## Sifting through crystals of three elements for a given bulk modulus

Calculations with MACE-MPA-0 in MACE 0.3.16 are made one candidate at a time, to find which of 13 crystals of three elements has a bulk modulus of 59.4 GPa, within 8.0 GPa. For every candidate, the volume per atom is known from previous calculations:

```
candidate  structure  volume per atom (Å³)
Sn4SeS7          R3m                  24.3
LiAsO3          R-3c                  11.7
Mn2NiAg       P4/mmm                  14.6
YGa2N3         P-3m1                  11.3
NbCo6Ge6      P6/mmm                  13.1
CoPdGe2         Pmm2                  14.4
BeAl2O4       P2_1/m                  10.6
Fe2NiB3         Cmcm                   7.8
Zr4Ti3N7        C2/m                  11.2
ScAgS2         I-42d                  24.7
Ta3SnSe6    P6_3/mcm                  24.2
GaAlSb2        F-43m                  29.9
LiCuSi2         Cmcm                  15.7
```

Guided by earlier results for crystals of three elements, the search relies on the finding that those with a larger volume per atom mostly show a lower bulk modulus.

To begin, BeAl2O4 is calculated. Its bulk modulus is 156.9 GPa. Since the value is above the target, LiCuSi2 follows, its volume per atom of 15.7 Å³ being larger. It returns 68.3 GPa. Too high, then. Next is Ta3SnSe6, whose volume per atom of 24.2 Å³ is larger, and it yields 58.1 GPa. That matches the target of 59.4 GPa, so this crystal is the one sought.